**Search among crystals that contain lutetium for a given band gap**

This section looks among 11 crystals that contain lutetium for one whose band gap lies within 0.200 eV of 4.029 eV. Each candidate was calculated in turn with PBEsol in the unnamed code. For each candidate, the volume per atom was already available from earlier calculations. These values are as follows.

```
candidate              volume per atom (Å³)
Lu3ZrSe4 (Pm-3m)                       21.0
Na2LiLu3Rh3Sb3 (Imm2)                  18.0
LuYO3 (C2/m)                           12.9
Lu4SO5 (C2)                            14.9
Lu4Sb3P (Pm-3m)                        25.3
LuTlSe2 (R-3m)                         26.8
Lu3ZrS4 (Pm-3m)                        18.3
Lu2Sc2Ga2InN7 (Imm2)                   11.5
Lu4GeSnTe2 (I-4)                       36.3
LuMg3 (Cu3Au type)                     23.8
LuYO3 (R3c)                            13.8
```

Among crystals that contain lutetium, a larger volume per atom has mostly gone with a smaller band gap in earlier results. This guided the choice of candidates. A first calculation for Lu4SO5 gave 3.434 eV. The value was too low. LuYO3 (C2/m) has a smaller volume per atom (12.9 Å³) and gave 4.141 eV. That places the crystal within the tolerance, and the search among the candidates ended there.